For La2ScAlO6 (P4/mmm), find the pressure that gives a mean nearest-neighbour distance of 2.0811 Å, to within 0.0008 Å. You compute each setting with MACE-MPA-0 in MACE. Only the settings 0, 1.5, 3 and 4.5 GPa are available for runs.

At 0 GPa, the first calculation yields 2.0859 Å. So far the result is too high. We know that pressure usually brings the atoms closer together. This tells us which side to search, and the next run uses 3 GPa, which gives 2.0754 Å. The last two runs, joined by a straight line, suggest about 1.4 GPa. The closest available choice is 1.5 GPa, and it yields 2.0806 Å. That meets the target within the tolerance. The search ends here, after three runs.

For reference, the table below repeats each run from this section in the order in which it was performed.

| pressure (GPa) | mean nearest-neighbour distance (Å) |
|---|---|
| 0 | 2.0859 |
| 3 | 2.0754 |
| 1.5 | 2.0806 |